Out of 11 arsenic-doped crystals, we look for a crystal whose substitution energy comes to 6.772 eV, allowing 0.300 eV. Its substitution energy is computed candidate by candidate with SevenNet-0 in SevenNet.

From earlier calculations, we know the change in volume per atom of each candidate. The values are collected in the table below.

```
candidate	crystal structure	defect	change in volume (%)
Zn6SeS5	P3m1	As-doped, cell of 48 atoms	0.80
SiGe2Sn	P-4m2	As-doped, cell of 32 atoms	0.28
Ta2Si	I4/mcm	As-doped, cell of 24 atoms	0.72
Th3YP8	Pm	As-doped, cell of 24 atoms	1.53
ZrTi3O8	C222	As-doped, cell of 36 atoms	5.79
Hf2TiSnO8	P2	As-doped, cell of 48 atoms	2.18
MgZn4Se4S	R3m	As-doped, cell of 30 atoms	0.35
SiC	R3m	As-doped, cell of 40 atoms	3.88
Si2Ge	P-3m1	As-doped, −1.2% biaxial strain in the (0001) plane, cell of 54 atoms	0.20
BeCo	CsCl type	As-doped, cell of 32 atoms	1.21
CdO	rock salt	As-doped, cell of 32 atoms	4.15
```

Since earlier results for arsenic-doped crystals show that a larger change in volume per atom mostly goes with a higher substitution energy, the change in volume per atom of each candidate serves as a guide in choosing which one to try.

We start with As-doped Ta2Si, for which the calculation gives 0.551 eV.

Being below the target, the result points toward a larger change in volume per atom, so we calculate As-doped ZrTi3O8 (5.79 %) and find 6.572 eV.

With that, the search is over, since this crystal matches the target within the tolerance after two runs.